**Finding the pressure that gives AlB2PN2 (P-6m2) a chosen mean nearest-neighbour distance**

Calculations in UPET with PET-OMat-S+D3(BJ) are used here. They should find the pressure at which AlB2PN2 (P-6m2) reaches a mean nearest-neighbour distance of 1.7234 Å, within 0.0004 Å. The choice of settings is fixed. Calculations can be done at 0, 1, 2 and 3 GPa, and at no other values.

Run one is at 0 GPa. It yields 1.7266 Å. Our value is too high. Because pressure usually brings the atoms closer together, the search moves toward 1 GPa. That run gives 1.7236 Å. That is close enough to 1.7234 Å. The search stops after two runs.